## Tuning the in-plane stress of HfNi2Si2 (I4/mmm) by biaxial strain in the (001) plane

At what biaxial strain in the (001) plane is the in-plane stress of HfNi2Si2 (I4/mmm) equal to 2.656 GPa, within 0.500 GPa? PBE calculations in VASP give the answer. Calculations can be done at -2.4, -1.2, +1.2 and +2.4 % and at no other setting.

A run at -1.2 % yields -2.683 GPa. +2.4 % comes next, because more stretching needs more tensile stress and the value so far is too low. It gives 4.724 GPa.

By a straight line through the last two points, the target lies at about +1.4 %. +1.2 % is the nearest setting and gives 2.443 GPa. That result is close enough to 2.656 GPa. The search stops after three runs.